# Searching crystals of space group I-4m2 for a wanted longitudinal speed of sound

The task was to find a crystal with a longitudinal speed of sound of 6.015 km/s, within 0.090 km/s, among 10 crystals of space group I-4m2. Calculations used PET-OMAD-S in UPET, one crystal after another.

Earlier work had computed the mean nearest-neighbour distance for all candidates. The values follow.

| candidate | mean nearest-neighbour distance (Å) |
|---|---|
| AlGa2SbP2 | 2.42 |
| GaIn4P5 | 2.50 |
| TaSi2C3 | 1.94 |
| BeCd2Se3 | 2.45 |
| AlIn2Sb2P | 2.62 |
| SrZnCuGe2 | 2.66 |
| AlIn2Bi2P | 2.67 |
| Ga3BiAs2 | 2.52 |
| AlIn2As2P | 2.51 |
| Mg2ZnTe3 | 2.72 |

Earlier results for crystals of space group I-4m2 showed a pattern. Those with a larger mean nearest-neighbour distance mostly had a lower longitudinal speed of sound. This guided the choice. First came SrZnCuGe2. Its longitudinal speed of sound was 4.231 km/s. This was too low. We picked AlGa2SbP2, with a smaller mean nearest-neighbour distance of 2.42 Å. The result was 5.200 km/s. That was too low. So a crystal with a smaller mean nearest-neighbour distance came next: TaSi2C3, with 1.94 Å. It gave 6.957 km/s. The target window for mean nearest-neighbour distance was set at 1.94 Å to 2.42 Å. It followed from the earlier results and the rule that guided the search. No candidate left untried had a mean nearest-neighbour distance inside it. The nearest value was AlGa2SbP2's, 5.200 km/s. The search ended there.